The target was an elastic constant C44 of 10 GPa, within 2 GPa, among 9 crystals that contain aluminium. Calculations used SevenNet-0 in SevenNet 0.13.0, one candidate at a time.

Earlier calculations had already given the mean nearest-neighbour distance for every candidate. These values are shown in the table.

| candidate | mean nearest-neighbour distance (Å) |
|---|---|
| Al3Ga2As4P (R3m) | 2.45 |
| Al4AgRhRu2 (R-3m) | 2.56 |
| AlInTe3 (P6_3/mmc) | 2.81 |
| NbAlMoC (P-6m2) | 2.32 |
| Al5Co3Ru2 (P-6m2) | 2.59 |
| YAlO3 (cubic perovskite) | 2.01 |
| PrAl2Ag2 (P4/nmm) | 2.74 |
| AlCuAg (P3m1) | 2.60 |
| Al4Ni3Ru (P4/mmm) | 2.53 |

Among crystals that contain aluminium, a larger mean nearest-neighbour distance had mostly gone with a lower elastic constant C44 in earlier results. The search used this as a guide, within crystals that contain aluminium only.

First, Al4Ni3Ru was calculated. Its elastic constant C44 came out as 64 GPa.

The result lay above the target. The next candidate, AlInTe3, had a larger mean nearest-neighbour distance (2.81 Å) and gave 9 GPa.

This crystal met the target, so the search stopped here.